## Solution: choosing the biaxial strain in the (001) plane that gives Nb2VN3 (C2/m) its wanted density

Sought is the biaxial strain in the (001) plane that brings the density of Nb2VN3 (C2/m) to 7.55 g/cm³, to within 0.01 g/cm³, as calculated with PET-OMat-S in UPET. Only the following settings are available: 0, +1, +2 and +3 %.

A first calculation at +2 % yields 7.37 g/cm³. Known from physics: stretching a crystal usually lowers its density. With the current value too low, the search moves to +1 % and obtains 7.46 g/cm³. From the last two runs, a linear estimate gives about 0.0 %. Of the settings available, 0 % is nearest: 7.55 g/cm³. Here the result meets the target of 7.55 g/cm³ within the tolerance, and the search is finished.